At what thickness of a hydrogen-capped film with (001) faces does the ionisation energy of Si (diamond) reach 5.05 eV, to within 0.03 eV? We answer this with calculations using LDA in VASP 6.6.1. Runs are available at 4.1, 6.8, 9.6 and 12.3 Å only, so the answer must be sought among these settings.

A first calculation at 6.8 Å yields 5.35 eV. This is too high, and a single run cannot tell us which way to go, so a second run is made at 12.3 Å. It gives 5.06 eV. This lies within the tolerance, so we are finished after two runs.